### Target effective hole mass: a search through crystals that contain mercury

Among 16 crystals that contain mercury, one with an effective hole mass of 0.20 mₑ is sought. The tolerance is 0.02 mₑ. Calculations use PBEsol in VASP 6.6.1 and cover one candidate per run.

Input data: the band gap of each candidate, from earlier calculations.

| candidate | band gap (eV) |
|---|---|
| Mg2Cd2HgSe5 (R3m) | 0.396 |
| Zn5HgTe5S (Cm) | 0.461 |
| Li2HgSiTeSe3 (Cc) | 0.910 |
| Mg2Cd3HgTe6 (C2) | 0.856 |
| HgPb3S4 (R-3m) | 0.479 |
| Mg5HgSe2S4 (P3m1) | 1.206 |
| Mg2BeCd2HgSe6 (Pm) | 1.019 |
| MgCd2HgSe4 (Cm) | 0.523 |
| Mg3HgSe4 (P-43m) | 1.327 |
| ZnCd2HgSe2S2 (Aem2) | 0.363 |
| MgHg2S3 (Imm2) | 0.537 |
| GaIn3Hg2Se8 (C2) | 0.599 |
| MnAl4HgSe8 (F-43m) | 0.606 |
| ZnHgPbS3 (P3m1) | 0.695 |
| Ca2HgC3N6 (C2/m) | 1.597 |
| NaAlHg2S4 (I-42m) | 0.949 |

Guide for the search: earlier results for crystals that contain mercury. In these, the effective hole mass is mostly larger where the band gap is larger. The search starts with ZnCd2HgSe2S2. The calculated effective hole mass is 0.13 mₑ. The value lies below the target. So the next candidate should have a larger band gap. Zn5HgTe5S is chosen, at 0.461 eV. Its result is 0.17 mₑ. By a straight line through the last two points, the target needs a band gap of about 0.534 eV. Of the remaining crystals, MgHg2S3 is closest with 0.537 eV. It yields 0.21 mₑ. The condition is fulfilled by this crystal. No further candidates are examined.